We searched for the thickness of a hydrogen-capped film with (10-10) faces at which the band gap of SiC (wurtzite) equals 2.556 eV to within 0.040 eV. All runs used PBE as implemented in VASP. The crystal structures had been relaxed beforehand with a different method, LDA. No setting other than 5.3, 8, 10.6 and 13.3 Å is accessible to the calculations.

We started at 10.6 Å and obtained 2.700 eV.

The result exceeded the target. A second run at 8 Å was needed to see which way to move, and it gave 2.930 eV.

The last run moved away from the target, so we went to the opposite side, at 13.3 Å. This gave 2.568 eV.

This meets the tolerance. In total, the search required three runs.

The table that follows reports each run in the order of calculation.

| thickness (Å) | band gap (eV) |
|---|---|
| 10.6 | 2.700 |
| 8 | 2.930 |
| 13.3 | 2.568 |